The question is which share of S replaced by Te gives MgCdS2 (Cm) a lattice parameter a of 14.26 Å, with a tolerance of 0.09 Å. HSE06 calculations in the unnamed code settle it. The choice is limited to 0, 25, 50, 75 and 100 %, since calculations are possible at these settings and at no others.

A first run at 25 % yields 14.01 Å.

The value is too low. One run gives no direction, so the next run is at 50 %, giving 14.31 Å.

Since the result is within the tolerance, the search ends.